Which of 10 crystals of space group C2/m has a band gap of 2.48 eV, to within 0.20 eV? Each candidate is calculated in turn with mBJ in VASP 6.6.1. The geometries come from an earlier relaxation with PBEsol.

The candidates are listed below with their mean atomic mass, which is already known.

```
candidate  mean atomic mass (u)
CsK2La3S6                  68.3
Y6ScAlN8                   44.8
Na2CO3                     17.7
Pb5Se3S2                  133.7
Pb2OF5                     65.7
LiTaO3                     47.2
ZrGe3O8                    36.4
AlIn4N5                    55.6
MgCd2C3N6                  30.8
HfGe3O8                    43.7
```

The choice is guided by earlier results for crystals of space group C2/m: in these, the band gap is mostly smaller where the mean atomic mass is higher.

First, Na2CO3 is calculated: 7.43 eV.

The result exceeds the target, so a crystal with a higher mean atomic mass is needed. CsK2La3S6, with 68.3 u, gives 3.60 eV.

As the result is too high, the search moves to a higher mean atomic mass, choosing Pb5Se3S2 (133.7 u). This gives 0.87 eV.

Search closed after three runs. On the evidence gathered, the wanted mean atomic mass should lie between 68.3 u and 133.7 u. None of the candidates not yet calculated falls in that window. Of those calculated, CsK2La3S6 came nearest, at 3.60 eV.